## Which of the crystals of space group R3 has the wanted band gap

This search covers 12 crystals of space group R3. The target band gap is 0.781 eV, with a tolerance of 0.100 eV. One candidate at a time is calculated with vdW-DF-C09, using SIESTA. The geometries come from an earlier relaxation with PBEsol, a separate method.

For every candidate, the mean atomic mass is known beforehand. The following table gives it.

| candidate | mean atomic mass (u) |
|---|---|
| FeRuBi2O6 | 67.1 |
| MgTi2NiO6 | 27.5 |
| ZnCuSn2O6 | 46.2 |
| FeRuSb2O6 | 49.6 |
| Zr3Si3N8 | 33.6 |
| ZnGeSn2O6 | 47.1 |
| AlCoBi2O6 | 60.0 |
| Ru4Si3Ge | 70.1 |
| Mg2GeSnO6 | 33.6 |
| AlFeBi2O6 | 59.7 |
| Ru4GeSn3 | 104.1 |
| Ti2FeRuO6 | 34.9 |

Earlier results for crystals of space group R3 help here. In them, mean atomic mass and band gap mostly move in opposite directions. The choice of candidate follows from this.

The search begins with ZnGeSn2O6, which gives 1.875 eV. The value lies above the target. So the next candidate should have a higher mean atomic mass. We take Ru4Si3Ge, whose mean atomic mass is 70.1 u. The result is 0.180 eV. A linear estimate suggests a mean atomic mass of about 61.9 u. No remaining candidate is closer to this than AlCoBi2O6, at 60.0 u. The calculation gives 0.657 eV. By a straight line through the last two results, the target lies near a mean atomic mass of 57.4 u. We take AlFeBi2O6, whose mean atomic mass of 59.7 u is closest among those left. It gives 0.750 eV. This is within the tolerance of the target. This crystal is the one we were looking for.